In this search, the setting that changes is the thickness of a film with (010) faces, and the goal is a mean nearest-neighbour distance of 2.159 Å for Zr3TiN2 (Amm2), within 0.001 Å. All runs use MACE-MPA-0 in MACE. Only the following settings can be computed: 3.8, 7.7, 11.5 and 15.4 Å.

At 15.4 Å, the starting point, the result is 2.166 Å. The first run already used a setting at one end of the available range, and its result came out too high. That leaves only settings on one side to try, so the next run uses 11.5 Å. It gives 2.159 Å. This result is within the tolerance, which brings the search to an end.